### A search of crystals of space group P-43m for a given mean nearest-neighbour distance

The target is a mean nearest-neighbour distance of 2.6072 Å, within 0.0400 Å, among 14 crystals of space group P-43m. Calculations with vdW-DF-cx in SIESTA 5.4.2 were done for one candidate at a time.

The mean atomic mass was already available for all the candidates and is listed below.

```
candidate  mean atomic mass (u)
LiAlF4                    18.32
Cd4Te3Se                 113.93
Ga4SbN3                   55.33
Ga4AsN3                   49.48
Zn4TeSe3                  78.25
TaCu3S4                   62.48
Mg3Sb2P4                  48.93
Cu3AgBr4                  77.27
CuAg3Br4                  88.35
InB3N4                    25.41
Mg3Sb2As4                 68.46
In4AsP3                   78.39
In4As3P                   89.38
Cd4TeSe3                 101.77
```

For crystals of space group P-43m, earlier results suggest that a higher mean atomic mass usually goes with a larger mean nearest-neighbour distance. This trend helped to decide which candidate to try next. The calculation for LiAlF4, the first candidate, gives 1.7516 Å. The value is below the target, so the next candidate has a higher mean atomic mass. This is CuAg3Br4 (88.35 u), which gives 2.5461 Å. A linear estimate based on the last two results suggests a mean atomic mass of about 93.74 u. Of the remaining crystals, In4As3P (89.38 u) lies nearest to this, and its result is 2.6192 Å. As this falls within the tolerance, this crystal is the one sought, and no further crystals were examined.